## Finding the biaxial strain in the (001) plane that gives GaAlSb2 (P-4m2) a target minimum direct gap

Target: a minimum direct gap of 0.153 eV for GaAlSb2 (P-4m2), give or take 0.020 eV. The setting to find is the biaxial strain in the (001) plane. Calculations are done with PBE+D3 in SIESTA. The available settings are -1.2, 0, +1.2 and +2.4 %. There are no runs at any other setting.

At 0 %, the result is 0.491 eV. Too high, and one run alone gives no direction. At +1.2 % the result is 0.323 eV.

A linear estimate from the last two runs gives about +2.4 %. The closest available setting is +2.4 %, and it gives 0.162 eV. Inside the tolerance. The search finishes after three runs.